Finding the thickness of a film with (11-20) faces that gives CoPdO2 (R-3m) a chosen density of states near the Fermi level

For CoPdO2 (R-3m), the density of states near the Fermi level should reach 0.31 states/eV per atom, within 0.01 states/eV per atom. The thickness of a film with (11-20) faces needed is found with r2SCAN in VASP. All structures had first been relaxed, using PBEsol. The choice is limited to 4.2, 5.6, 7 and 8.4 Å, since runs are possible only there.

The search starts at 5.6 Å, which gives 0.44 states/eV per atom.
The value is too high. With one run the direction is unknown, so a second is made at 7 Å, giving 0.31 states/eV per atom.
This is within the tolerance, so the search ends after two runs.